Using PBEsol in the unnamed plane-wave code, I searched for the biaxial strain in the (010) plane at which the calculated minimum direct gap of SrBiIO2 (Cmcm) equals 3.21 eV to within 0.01 eV. Calculations can be carried out only at the following settings: -1, -0.5, 0, +0.5 and +1 %.

The first run, at +1 %, gave 3.17 eV. My first run, at an end of the range of settings, fell short of the target. With every remaining setting on one side of it, I continued with +0.5 % and obtained 3.20 eV. The result agrees with the target within the tolerance, and the search was complete after two runs.